### A search over the biaxial strain in the (001) plane for a given density of Sn4Se3S5 (Cm)

The exercise asked at which biaxial strain in the (001) plane the density of Sn4Se3S5 (Cm) reached 4.927 g/cm³, within 0.010 g/cm³. Calculations with PET-MAD-S 1.6 in UPET 0.3.1 were used to answer it. Calculations were limited to the settings -3, -2, -1 and 0 %.

The first run, at -3 %, gave 5.087 g/cm³.

At this stage the value was too high. It is known that stretching a crystal usually lowers its density. The search therefore continued with -2 %, and the result was 5.006 g/cm³.

Drawing a straight line through the last two results, we estimated the target at about -1.0 %. We ran at -1 %, the nearest available setting, and obtained 4.929 g/cm³.

The result was close enough to 4.927 g/cm³, within the tolerance, and the search stopped here.